**What strain along [110] under uniaxial stress brings the volume per atom of TaNbC2 (P4/mmm) to a target value**

The question is at which strain along [110] under uniaxial stress the volume per atom of TaNbC2 (P4/mmm) reaches 11.27 Å³, within 0.01 Å³. I answered it with calculations using TPSS in VASP. Settings other than -0.75, 0, +0.75 and +1.5 % could not be run, so only those values are covered.

A first run at 0 % yields 11.22 Å³. So far the result is too low, and stretching a crystal usually gives it more volume. That points to +1.5 %, and running it gave 11.33 Å³. A straight line through the last two runs reaches the target at about +0.68 %. The nearest available setting is +0.75 %, which gives 11.27 Å³. That matches 11.27 Å³ within tolerance, so the search is done.